**Finding the pressure that gives La2AuSi3Ge3 (Amm2) a chosen volume per atom**

The volume per atom of La2AuSi3Ge3 (Amm2) is to be brought to 21.684 Å³, within 0.050 Å³, by a suitable choice of pressure. The calculations use PBE in SIESTA. Only the settings 0, 1, 2 and 4 GPa are available for runs.

A first run is made at 0 GPa. It gives 22.209 Å³. Here the value is too high, and pressure lowers the volume per atom. This points to 1 GPa as the next setting, which yields 21.919 Å³. A linear estimate from the last two results places the target near 1.8 GPa, so the next run is at 2 GPa, the closest setting. It gives 21.650 Å³. Since this falls within the tolerance, the search is complete after three runs.